Finding the share of As replaced by P that gives GaAlAs2 (Pmc2_1) a chosen lattice parameter c

We want to find the share of As replaced by P at which GaAlAs2 (Pmc2_1) has a lattice parameter c of 6.42 Å, within 0.01 Å. To find it, we use calculations with LDA, carried out in GPAW. Calculations are available only at the following settings: 0, 25, 50, 75 and 100 %.

A first run at 75 % yields 6.37 Å.

Too low, then. One result alone does not show the direction, so the next run is at 50 %. The result is 6.42 Å. That is close enough to 6.42 Å, and the search stops after two runs.